Finding the share of S replaced by Se that gives Cd2HgS3 (P3m1) a chosen density

We want to know at which share of S replaced by Se the density of Cd2HgS3 (P3m1) comes to 5.79 g/cm³, allowing a deviation of 0.04 g/cm³. Calculations with Stillinger-Weber in LAMMPS give the answer. The runs can only be made at the following settings: 0, 16.7, 66.7, 83.3 and 100 %.

The first run, at 100 %, gives 6.59 g/cm³. The first run was made at an extreme setting, and the result was above the target. This leaves settings on one side only. We therefore try 83.3 % next and obtain 6.47 g/cm³. The direction is right and the step too small. The next run, at 66.7 %, gives 6.34 g/cm³. That step was in the right direction, but short of the target. A run further on, at 16.7 %, gives 5.94 g/cm³. The value moved toward the target, though not far enough. So we continue to 0 %, which gives 5.79 g/cm³. That is close enough to 5.79 g/cm³, and no further runs are needed.